# The volume per atom of crystals of four elements and the search for a target value

This search looked for a crystal among 14 crystals of four elements with a volume per atom of 26.78 Å³, within 0.80 Å³. The volume per atom was computed one candidate at a time, with r2SCAN+D3(BJ)-ATM+SOC in the unnamed code. The table below gives the mean atomic mass of every candidate, which was known before the search.

```
candidate    structure  mean atomic mass (u)
In4Te2SeS         P3m1                   103
H4CN2O            Pnma                     8
H4CSN2          Pmc2_1                    10
TeH4CN2           Pnma                    21
Zn3Be3TeSe5         Cm                    62
Ga4Te2SeS         P3m1                    81
SrCaHgSn         I-4m2                   112
H4SeCN2         Pmc2_1                    15
Cu2HgGeS4        I-42m                    66
Li2ZrTeO6           R3                    33
CdAg2GeTe4       I-42m                   114
CdCu2GeTe4       I-42m                   103
In4SbAsP2          R3m                    90
Al4Te2SeS         P3m1                    59
```

For crystals of four elements, earlier results had shown that a higher mean atomic mass mostly went with a larger volume per atom. The next candidate was chosen with this in mind.

1. The first candidate was CdCu2GeTe4, with a calculated volume per atom of 28.29 Å³.
2. The value was too high. The next candidate therefore had a lower mean atomic mass: In4SbAsP2, with 90 u, which gave 28.32 Å³.
3. With In4SbAsP2, the value moved away from the target instead of toward it. This showed that the mean atomic mass alone did not decide the result, and the search was continued. To bring the value down, a candidate with a lower mean atomic mass was needed. The choice was Ga4Te2SeS, at 81 u, and its result was 26.90 Å³.

Since this was close enough to 26.78 Å³, this crystal was the one looked for and the search ended after three runs.